Screening of crystals that contain carbon for a specified Young's modulus

The question is which of 9 crystals that contain carbon has a Young's modulus of 323.22 GPa, within 8.00 GPa. The Young's modulus is calculated with PET-MAD-S 1.6 in UPET, one candidate at a time.

For each candidate, the formation energy had already been calculated. These values are as follows.

```
candidate  structure  formation energy (eV/atom)
V6CN2           P312                      −0.955
Si7C           P-43m                       0.166
Nb4CN3        Pmn2_1                      −1.173
TiNbGeC          R3m                      −0.717
Si4Ge4SnC         Cm                       0.202
NbMoSi3C5         Cm                       0.127
WMoC           I-4m2                      −0.015
Ta6NbC7         R-3m                      −0.729
WMoC          P2_1/c                      −0.103
```

For crystals that contain carbon, earlier calculations indicate that the Young's modulus is mostly lower where the formation energy is higher. The search made use of this.

A calculation for WMoC (P2_1/c), the first candidate, yields 305.40 GPa. The value being too low, the search turns to TiNbGeC, which has a lower formation energy (−0.717 eV/atom). Its calculated value is 196.86 GPa. For TiNbGeC, the value went in the opposite direction to that expected, so the formation energy alone does not determine the outcome. As the value is below the target, V6CN2 is chosen next for its lower formation energy of −0.955 eV/atom, and it gives 325.45 GPa. Its result meets the target of 323.22 GPa within the tolerance, which identifies it as the crystal sought.